# Which strain along [111] under uniaxial stress gives Mo (bcc) the wanted Drude plasma energy

Target: a Drude plasma energy of 8.755 eV ± 0.006 eV for Mo (bcc), by adjusting the strain along [111] under uniaxial stress. Calculations: PBEsol, the unnamed code. Settings available for runs: 0, +1, +2 and +3 %. Intermediate values are not covered.

At 0 %, the calculation gives 8.826 eV.

+2 % is tried next and gives 8.751 eV. It was the only direction left, because the first run used an extreme setting and its value was too high. This is within the tolerance, so the search ends.